**Searching crystals with the zinc-blende structure for a target Debye temperature**

The target is a Debye temperature of 179 K, within 20 K. There are 10 crystals with the zinc-blende structure to choose from. Candidates are calculated one by one, using MACE-MPA-0+D3(BJ) in MACE. For each candidate, the mean nearest-neighbour distance has already been calculated. The values are collected below.

\begin{tabular}{lr}
\hline
candidate & mean nearest-neighbour distance (Å) \\
\hline
CdS & 2.543 \\
CdTe & 2.835 \\
GeC & 1.989 \\
ZnO & 1.992 \\
AlSb & 2.659 \\
GaAs & 2.457 \\
AlP & 2.356 \\
SiC & 1.886 \\
InSb & 2.826 \\
CdSe & 2.659 \\
\hline
\end{tabular}

The choice is guided by earlier results. In crystals with the zinc-blende structure, the mean nearest-neighbour distance and the Debye temperature mostly move in opposite directions. A larger mean nearest-neighbour distance points to a lower Debye temperature.

ZnO is calculated first. The result is 390 K.

The value is too high. The next crystal, AlP, has a larger mean nearest-neighbour distance: 2.356 Å. It gives 524 K.

Against the rule of thumb, AlP moved the result away from the target. The mean nearest-neighbour distance is not the only factor. The search continues. Since the value exceeds the target, CdTe follows, with a larger mean nearest-neighbour distance of 2.835 Å. It yields 140 K.

A straight line through the last two results puts the target at a mean nearest-neighbour distance of about 2.786 Å. Among the crystals left, InSb comes nearest, at 2.826 Å. It gives 177 K.

This is the crystal we were looking for.